## A target formation energy among crystals of space group Cm

This part of the data set looks for a crystal among 13 crystals of space group Cm whose formation energy is -0.3150 eV/atom, to within 0.0700 eV/atom. Candidates are calculated one after the other with PBEsol in VASP. Before any calculation of the target property, the mean atomic mass of every candidate was already available, as listed below.

```
candidate,mean atomic mass (u)
Sn4TeSe2S5,76.7
Mn4AlPd2Bi,83.6
Sn2Pb4TeSe2S3,120.7
Al2GaAu3Se6,99.0
Al7GaN8,23.2
Mg2ZnCdO4,36.3
Al5As2P3,37.8
MnZnTeSe,81.7
Zn3HgS4,65.6
Sc2FeBiO6,45.1
Cu2HgGeTeSeS2,83.9
ZrNb3C2,65.7
NaLiSb2Se4,73.7
```

Since earlier results for crystals of space group Cm show that those with a higher mean atomic mass mostly also have a higher formation energy, the mean atomic mass served as a guide in choosing the next candidate. The search begins with Mg2ZnCdO4, and the calculation gives -1.9526 eV/atom. Being below the target, this calls for a higher mean atomic mass. The next candidate is therefore Al2GaAu3Se6, whose mean atomic mass of 99.0 u leads to -0.2930 eV/atom. This crystal is therefore the one the search was looking for, found after two runs.